**The lattice parameter c of Fe4Co3Rh (P4/mmm) as a function of pressure**

At what pressure is the lattice parameter c of Fe4Co3Rh (P4/mmm) equal to 5.73 Å, within 0.01 Å? We settle this with PBEsol calculations in the unnamed plane-wave code. Keep in mind that the runs are limited to 0, 3, 6 and 9 GPa.

Starting at 9 GPa, we obtain 5.66 Å.

The current value is too low. From physics, pressure usually shortens the lattice parameters, so the search moves on to 3 GPa. The result is 5.71 Å.

From a linear estimate, the target should lie near 0.6 GPa. The closest setting available is 0 GPa, giving 5.73 Å.

That is within the tolerance, so the search ends here after three runs.